### Searching crystals that contain chlorine for a chosen density

Which of 13 crystals that contain chlorine has a density of 4.52 g/cm³, within 0.10 g/cm³? We calculate the density for one candidate at a time with PET-OMat-S in UPET. We already have the mean atomic mass for all candidates. The table lists it.

| candidate | mean atomic mass (u) |
|---|---|
| AgCl (wurtzite) | 72 |
| Cu2SiP2Cl2 (Fmm2) | 41 |
| Cs2SnPbCl6 (P4/mmm) | 80 |
| Li4BN2Cl (P4/mmm) | 13 |
| RbAgCl2 (P-3m1) | 66 |
| CsScCl3 (P6_3/mmc) | 57 |
| Sc2Mn2N3Cl3 (P-6m2) | 35 |
| Cs2ScInBrCl5 (I4mm) | 68 |
| K6MnCl8 (Fm-3m) | 38 |
| Li4BrCl3 (C2/m) | 27 |
| NaHgCl2 (P4/mmm) | 74 |
| LiCuCl2 (P4/mmm) | 35 |
| Sr2CN2Cl2 (C2/m) | 41 |

Earlier results for crystals that contain chlorine link the two properties: a higher mean atomic mass usually means a higher density. We use this to choose.

Starting with Li4BrCl3, we obtain 2.47 g/cm³.

That is too low. So we take a crystal with a higher mean atomic mass: NaHgCl2, at 74 u. It gives 4.71 g/cm³.

The result exceeds the target, so a lower mean atomic mass is needed. Cs2ScInBrCl5 has 68 u and gives 3.18 g/cm³.

A straight line through the last two results puts the target at a mean atomic mass of about 73 u. The closest remaining candidate is AgCl, at 72 u. It gives 4.30 g/cm³.

The search ends without a match. By the results so far and the search rule, the wanted crystal should have a mean atomic mass between 72 u and 74 u. No untried candidate lies in that range. The closest result was NaHgCl2's, at 4.71 g/cm³.